For V2ZnO6 (C2/m), which biaxial strain in the (010) plane gives a band gap of 2.576 eV within 0.020 eV? Calculations with MS1 in VASP answer this. Structures were not relaxed in these runs. They had been relaxed earlier with r2SCAN. Runs are possible at -3, -1.5, 0, +1.5 and +3 % only.

We begin at -3 % and get 2.286 eV. Run one was made at an extreme setting and came out too low. That leaves settings on one side only. 0 % is next, with a result of 2.447 eV.

The last two points, joined by a straight line, hit the target near +2.4 %. Next run: +3 %. Result: 2.616 eV. Bracket: 0 % to +3 %. Next setting inside the bracket: +1.5 %. Result: 2.532 eV. No available setting hits the target. 2.576 eV lies between the results of the adjacent settings +1.5 % and +3 %, and both are outside the tolerance. The nearer one is +3 %, at 2.616 eV. A linear estimate places the target at about +2.3 %.